**Finding the share of In replaced by Sc that gives GaIn3N4 (Cm) a chosen volume per atom**

For GaIn3N4 (Cm), the volume per atom should reach 12.69 Å³, within 0.08 Å³. The share of In replaced by Sc needed is found with PET-MAD-S 1.6+D3(BJ) in UPET. Calculations are available only at 0, 33.3, 83.3 and 100 %.

A first run at 83.3 % yields 12.96 Å³. This is too high, and one run does not show which way to go, so a second run follows at 0 %. It gives 14.32 Å³. The last two runs, joined by a straight line, point to about 100 %. At 100 %, the nearest available setting, the value is 12.69 Å³. This is within the tolerance, so the search ends after three runs.